Selection among crystals that contain yttrium by band gap

The task is to find, among 11 crystals that contain yttrium, one with a band gap of 1.512 eV ± 0.200 eV. The candidates are calculated one after another with LDA in SIESTA.

Values of formation energy, known from earlier calculations, are as follows for each candidate.

```
candidate	structure	formation energy (eV/atom)
LiYNCl	R3m	-2.0790
YAl2GaN4	C2/m	-1.4805
Y3TlC	Pm-3m	-0.5939
YAlPd	P-62m	-0.9053
YSc2Ga2N5	R3m	-1.6582
YAl5N6	R32	-1.7674
YScIn2N4	Pmm2	-1.2968
YScN2	P4/mmm	-2.3938
YSc3In2P6	C2/m	-0.9787
YAl3O6	R3	-3.5565
YTaO4	C2/c	-3.8455
```

For crystals that contain yttrium, earlier results suggest that a higher formation energy usually comes with a smaller band gap, so the choice follows that trend.

First, YAl3O6 is calculated, with a band gap of 5.221 eV.

The value is too high. Moving to a higher formation energy, we calculate YAl2GaN4, whose formation energy is -1.4805 eV/atom, and obtain 1.710 eV.

With a result this close to 1.512 eV, this crystal is the one looked for, and the search is complete.